# Matching a target minimum direct gap within a set of films with (0001) faces

Using PBE in SIESTA, we went through 8 films with (0001) faces one candidate at a time, looking for one with a minimum direct gap of 3.86 eV, within 0.10 eV.

The following table collects the mean nearest-neighbour distance for each candidate, as obtained in earlier calculations.

| candidate | crystal structure | film | mean nearest-neighbour distance (Å) |
|---|---|---|---|
| In2O3(0001) | R-3c | 4.9 Å | 2.0725 |
| SiO2(0001) | P3_121 | 12.7 Å | 1.6208 |
| Sc2O3(0001) | P-3m1 | 11.1 Å | 2.1238 |
| YOF(0001) | R-3m | 12.5 Å | 2.3261 |
| NaLi2Bi(0001) | – | 8 Å, Na at the surface | 2.8698 |
| Li3Sb(0001) | P6_3/mmc | 4.2 Å | 2.6477 |
| Li3Bi(0001) | – | 8 Å, Li at the surface | 2.7497 |
| Si3N4(0001) | P6_3/m | 5.8 Å | 1.6826 |

Among films with (0001) faces, a larger mean nearest-neighbour distance has mostly gone together with a smaller minimum direct gap in earlier results. This trend guides which candidate we try next.

The first candidate is NaLi2Bi(0001), with a minimum direct gap of 0.26 eV.

The value lies below the target, so we move to Si3N4(0001), whose smaller mean nearest-neighbour distance of 1.6826 Å should help. It gives 2.11 eV.

The result falls short of the target, which points to a smaller mean nearest-neighbour distance. We therefore take SiO2(0001) (1.6208 Å) and obtain 3.79 eV.

That result lies within the tolerance, which makes this crystal the one sought. The search took three runs in total.